Which biaxial strain in the (001) plane gives ScRu (CsCl type) the wanted density

This exercise finds the biaxial strain in the (001) plane giving ScRu (CsCl type) a density of 7.162 g/cm³, within 0.010 g/cm³. All runs are PBE calculations in SIESTA 5.4.2. Only the settings -1.5, -0.75, 0, +0.75 and +1.5 % are available for runs.

We start at 0 % and obtain 7.297 g/cm³.

The value so far is too high. Since stretching a crystal usually lowers its density, the next run uses +1.5 %. It gives 7.162 g/cm³. The result lies within the tolerance, and the target of 7.162 g/cm³ is met after two runs.